Which of the crystals of space group F-43m that contain fluorine has the wanted formation energy

The task: among 9 crystals of space group F-43m that contain fluorine, find a crystal with a formation energy of -2.438 eV/atom, within 0.050 eV/atom. VASP with r2SCAN calculates one candidate after another. The table below lists the volume per atom of every candidate, taken from earlier calculations.

| candidate | volume per atom (Å³) |
|---|---|
| MgGa2N2F2 | 12.016 |
| MgIn2N2F2 | 14.510 |
| NaVAgF6 | 16.394 |
| KAgSiF6 | 15.415 |
| VTlAgF6 | 17.118 |
| KAgSnF6 | 18.441 |
| KNaNiF6 | 13.064 |
| MgAl2N2F2 | 10.871 |
| MgSc2N2F2 | 13.116 |

The choice follows a trend from earlier results for crystals of space group F-43m that contain fluorine: those with a larger volume per atom mostly have a lower formation energy.

A first calculation for KAgSnF6 yields -2.508 eV/atom. A smaller volume per atom should raise the value, so we try VTlAgF6 (17.118 Å³) and find -2.457 eV/atom. The crystal thus fulfils the condition, and the search ends after two runs.